### Biaxial strain in the (100) plane as a means of setting the volume per atom of Ba3HfTi2O9 (Pmm2)

At which biaxial strain in the (100) plane does the volume per atom of Ba3HfTi2O9 (Pmm2) reach 14.4 Å³, within 0.1 Å³? This was determined by PET-OMat-S calculations in UPET. Only the following settings can be computed: -2.4, -1.2, 0, +1.2 and +2.4 %.

The first run, at -2.4 %, gives 13.5 Å³. So far the value is too low. It is known that stretching a crystal usually gives it more volume. The search therefore continues with 0 %, and the result is 14.0 Å³. From a linear estimate based on the last two runs, about +1.9 % is expected to give the target. The calculation is therefore run at +2.4 % and returns 14.4 Å³. The result is within the tolerance, so no further runs are needed. The search required three runs in total.